## Search among crystals that contain tungsten for a specified formation energy

For 12 crystals that contain tungsten, the task is to find one whose formation energy equals -0.237 eV/atom within 0.040 eV/atom, by calculating the formation energy of single candidates in UPET 0.3.1 with PET-OMAD-S.

Values of mean nearest-neighbour distance from earlier calculations are given for all candidates in the following table.

```json
[
  {"candidate": "TaWMoN3 (P3m1)", "mean nearest-neighbour distance (Å)": 2.1718},
  {"candidate": "Ta2NbAl2W3 (C2)", "mean nearest-neighbour distance (Å)": 2.5881},
  {"candidate": "PtW2Si3 (Cm)", "mean nearest-neighbour distance (Å)": 2.5657},
  {"candidate": "WMo2 (I4/mmm)", "mean nearest-neighbour distance (Å)": 2.7174},
  {"candidate": "W3Mo4 (R3m)", "mean nearest-neighbour distance (Å)": 2.7163},
  {"candidate": "TaW (P3m1)", "mean nearest-neighbour distance (Å)": 2.7299},
  {"candidate": "Al5W3 (P4/mmm)", "mean nearest-neighbour distance (Å)": 2.6902},
  {"candidate": "HfTi3WC5 (R3m)", "mean nearest-neighbour distance (Å)": 2.1718},
  {"candidate": "TaNb2WP4 (R3m)", "mean nearest-neighbour distance (Å)": 2.4514},
  {"candidate": "WMo3N4 (C2/m)", "mean nearest-neighbour distance (Å)": 2.1518},
  {"candidate": "W2GeSn3 (Cm)", "mean nearest-neighbour distance (Å)": 2.7662},
  {"candidate": "TiCuIrW (P4mm)", "mean nearest-neighbour distance (Å)": 2.6048}
]
```

Earlier results for crystals that contain tungsten show that those with a larger mean nearest-neighbour distance mostly have a higher formation energy. This is used to guide the choice of candidates.

The search begins with TaNb2WP4, giving -0.449 eV/atom. As the last result is too low, Ta2NbAl2W3, with a larger mean nearest-neighbour distance (2.5881 Å), was calculated next and gave -0.100 eV/atom. A straight line through the last two results put the target at a mean nearest-neighbour distance of about 2.5344 Å. Of the remaining candidates, PtW2Si3 came nearest (2.5657 Å) and gave -0.226 eV/atom. The result lies within the tolerance, and the crystal is taken as the one that was looked for.